To find the strain along [100] under uniaxial stress for which the mean nearest-neighbour distance of AlIn5Sb5P (Cm) is 2.6637 Å (within 0.0004 Å), I ran a series of LDA calculations in VASP. Only -1, 0, +1 and +2 % can be used as settings.

Starting at 0 %, I obtain 2.6659 Å.
At this point the result was too high. It is known that stretching a crystal usually moves its atoms apart, so the next run used -1 % and gave 2.6636 Å.
The value is within the tolerance, so the search was complete after two runs.